Calculations (PBE, VASP) are used to find at which pressure the change in volume per atom of TaNbCN (Cm) equals -0.465 %, to within 0.070 %. No settings other than 1.5, 3, 4.5 and 6 GPa can be run.

The search begins at 3 GPa, which gives -0.978 %. Below target. To learn the direction, 1.5 GPa is tried next: -0.495 %. This is within the tolerance, and the search ends.